Tuning the maximum zone-centre phonon frequency without LO shift of ScInN2 (R-3m) by varying the biaxial strain in the (0001) plane

The task is to find the biaxial strain in the (0001) plane at which ScInN2 (R-3m) has a maximum zone-centre phonon frequency without LO shift of 591.5 cm⁻¹, within 2.0 cm⁻¹. The calculations are carried out with PBEsol in the unnamed code. Calculations are possible at -1.6, -0.8, 0, +0.8 and +1.6 %, but not at any setting in between.

A first run at 0 % yields 581.1 cm⁻¹. The result is below the target. To find which way to go, we make a second run at +1.6 %, which gives 562.0 cm⁻¹.

A straight line through the last two runs reaches the target at about -0.87 %. The nearest available setting is -0.8 %, which gives 590.8 cm⁻¹. That is within the tolerance, so the search finishes after three runs.

The runs discussed so far are summarised below, in the order in which they were performed.

| strain (%) | max. phonon at Γ, no LO shift (cm⁻¹) |
|---|---|
| 0 | 581.1 |
| 1.6 | 562.0 |
| -0.8 | 590.8 |